**Searching crystals of three elements for a given mean nearest-neighbour distance**

Among 10 crystals of three elements, we look for one with a mean nearest-neighbour distance of 2.601 Å, within 0.030 Å, calculating each candidate separately with r2SCAN in VASP 6.6.1.

Already available for all candidates is the mean atomic mass, shown in the table.

\begin{tabular}{lrr}
\hline
candidate & structure & mean atomic mass (u) \\
\hline
TiGaNi2 & Heusler & 58.7 \\
AgPd2Sn & P-6m2 & 109.9 \\
Zr2W3Si4 & C2/m & 94.0 \\
Na3SbSe4 & I-43m & 63.3 \\
MgZr2O5 & Cmcm & 35.8 \\
LaAlO3 & P6\_3/mmc & 42.8 \\
ZrHfGa & Ima2 & 113.1 \\
SiGeO4 & Pnc2 & 27.5 \\
BaTiO3 & I4/m & 46.6 \\
AlIn4Sb5 & Cm & 109.5 \\
\hline
\end{tabular}

Among crystals of three elements, a higher mean atomic mass mostly goes with a larger mean nearest-neighbour distance, according to earlier results. The search uses this to choose the next candidate.

The search begins with BaTiO3. Its mean nearest-neighbour distance is 1.978 Å. Too low. A higher mean atomic mass should help, so Zr2W3Si4 (94.0 u) comes next and yields 2.615 Å. The result is close enough to 2.601 Å, so this crystal is the one the search was looking for.